Screening crystals that contain barium for a given volume per atom

We searched 12 crystals that contain barium for one with a volume per atom of 32.8 Å³, to within 0.8 Å³. Candidates were calculated one after the other with AM05 in SIESTA 5.4.2. Before the search, the mean atomic mass of each candidate was already available. It is listed below.

| candidate | structure | mean atomic mass (u) |
|---|---|---|
| Ba2TaRuO6 | Fm-3m | 65.3 |
| BaO | rock salt | 76.7 |
| Ba2TaRuO6 | P4/mmm | 65.3 |
| BaCl2 | fluorite | 69.4 |
| BaRu2P2 | I4/mmm | 80.3 |
| Ba2ScTaO6 | P4/mmm | 59.7 |
| BaPb | Cmcm | 172.3 |
| BaLaBiCl8 | C2 | 69.9 |
| BaSr2Hf3O9 | P-3m1 | 66.1 |
| BaTi2PbO6 | Amm2 | 53.6 |
| Ba3LaTa3O12 | R3m | 67.7 |
| BaGe | Cmcm | 105.0 |

Earlier results for crystals that contain barium show that those with a higher mean atomic mass mostly have a larger volume per atom. We use this to guide the choice of candidates.

1. We started with BaRu2P2, which gives 19.3 Å³.
2. This is below the target, so we turned to BaGe, whose mean atomic mass of 105.0 u is higher. Its result is 32.3 Å³.

BaGe meets the target with 32.3 Å³, after two runs.